We want the biaxial strain in the (110) plane that brings the density of RhO2 (rutile) to 7.286 g/cm³. A deviation of up to 0.020 g/cm³ is accepted. The runs use PBEsol, in VASP. Only a fixed set of settings is allowed: -4.5, -3, -1.5 and 0 %.

At -1.5 %, the starting point, the value is 7.460 g/cm³. The current value is too high. It is known that stretching a crystal usually lowers its density. This points towards 0 %, which gives 7.299 g/cm³. That is close enough to 7.286 g/cm³. The search stops after two runs.